Which of the crystals of space group P-31m meets a target formation energy

This search uses PBEsol in GPAW to calculate the formation energy of 9 crystals of space group P-31m, one at a time, until one comes to −0.8641 eV/atom within 0.0400 eV/atom.

From previous calculations, the volume per atom of every candidate is known. The table lists them.

```
candidate    volume per atom (Å³)
Nb6C5N                       10.8
V2N                          10.3
Zr10AlGaSn6                  20.8
ZnPbSb4O12                   13.0
SrW2O6                       14.1
Ti6O                         14.8
SrAs2S6                      23.1
Zr10AlSnPb6                  21.9
Nb2C                         13.7
```

Earlier results for crystals of space group P-31m show that those with a larger volume per atom mostly have a higher formation energy, which helps guide the choice.

1. The first candidate is SrAs2S6, with a formation energy of −0.3521 eV/atom.
2. Above target. Next is Zr10AlGaSn6, chosen for its smaller volume per atom (20.8 Å³), and it gives −0.7170 eV/atom.
3. The result is above the target. Moving to a smaller volume per atom, we try Ti6O (14.8 Å³), which gives −0.8542 eV/atom.

That is a match, which ends the search after three runs.